Tuning the mean nearest-neighbour distance of Mg2C3 (Pnnm) by biaxial strain in the (001) plane

The aim is to find the biaxial strain in the (001) plane that brings the mean nearest-neighbour distance of Mg2C3 (Pnnm) to 1.651 Å within 0.001 Å, using LDA calculations performed in the unnamed code. The available runs are restricted to the settings -3.6, -2.4, -1.2 and 0 %.

The first run, at -2.4 %, gives 1.644 Å.

As the current value is too low and stretching a crystal usually moves its atoms apart, the search moves to -1.2 %. The result there is 1.651 Å.

The value is within the tolerance of the target, so the search stops here, after two runs in total.